The aim is to find the pressure at which K2AgSbCl6 (Fm-3m) has a lattice parameter a of 10.2826 Å, to within 0.0200 Å. Each run uses PBEsol in VASP. Runs can be performed at 0, 1, 2 and 4 GPa and at no other settings.

Run one is made at 0 GPa and gives 10.4720 Å.

It is established that pressure usually shortens the lattice parameters. With the value so far too high, the search continues at 1 GPa. The result is 10.3695 Å.

A linear estimate from the last two results puts the target near 1.8 GPa. The closest setting available, 2 GPa, gives 10.2814 Å.

The target was 10.2826 Å. This result is within the tolerance, so no further run is needed.